### Setting the volume per atom of MnFeNi2 (Imm2) through the choice of biaxial strain in the (100) plane

We seek the biaxial strain in the (100) plane at which the volume per atom of MnFeNi2 (Imm2) reaches 11.26 Å³ within 0.02 Å³, using calculations with PET-OMat-S in UPET 0.3.1. Runs exist for -1, -0.5, 0, +0.5 and +1 % and for no other setting.

We start at 0 %, which gives 11.03 Å³. The value so far is too low. Since stretching a crystal usually gives it more volume, the next setting is +1 %, which gives 11.25 Å³. The result matches the target of 11.26 Å³ within tolerance, and no further runs are needed.